At what biaxial strain in the (001) plane does Nb8AsP7 (C2) reach a mean nearest-neighbour distance of 2.5404 Å, to within 0.0002 Å? I run PBE calculations in VASP 6.6.1 to answer that. I can run the calculations at -0.75, 0, +0.75 and +1.5 % and at no other settings.

Starting at 0 %, I get a value of 2.5368 Å.

The value so far is too low. Since stretching a crystal usually moves its atoms apart, I move to +1.5 %, which gives 2.5405 Å. This lies within the tolerance, so I stop the search.